This search covers 13 films with (110) faces that contain antimony and targets a surface energy of 1.809 J/m² within 0.050 J/m². The surface energy is calculated for each candidate in turn, with r2SCAN in the unnamed code.

We start from the mean nearest-neighbour distance of the candidates, as found in earlier calculations.

| candidate | crystal structure | film | mean nearest-neighbour distance (Å) |
|---|---|---|---|
| GaAlSb2(110) | I-42d | 17.4 Å | 2.6519 |
| MnRhSb(110) | half-Heusler | 10.6 Å | 2.5849 |
| InAu3Sb2(110) | I4/mmm | 8.4 Å | 2.7680 |
| Hf2InPt2Sb(110) | I-42d | 4.5 Å | 2.6250 |
| ScPdSb(110) | half-Heusler | 8.9 Å | 2.6603 |
| SrCu2Sb2(110) | P4/nmm | 4.5 Å | 2.6675 |
| In2SbAs(110) | I-42d | 8.9 Å | 2.6807 |
| Mg2SbN3(110) | Cmc2_1 | 5.1 Å | 1.9662 |
| GaSb(110) | zinc blende | 17.1 Å | 2.6450 |
| AuSbTe(110) | C2/c | 12.6 Å | 2.7010 |
| Ti2GaPt2Sb(110) | I-42d | 10.7 Å | 2.5473 |
| Sr2MgSb2(110) | Cmc2_1 | 9.2 Å | 2.9619 |
| BeSnSb2(110) | I-42d | 6.4 Å | 2.5063 |

Among films with (110) faces that contain antimony, a larger mean nearest-neighbour distance has mostly gone with a lower surface energy in earlier results. We use this to pick candidates.

The first candidate is In2SbAs(110), with a surface energy of 0.491 J/m².

Since the value falls short, we try Mg2SbN3(110), whose mean nearest-neighbour distance is smaller at 1.9662 Å. It gives 1.781 J/m².

That matches the target of 1.809 J/m², so this is the crystal sought.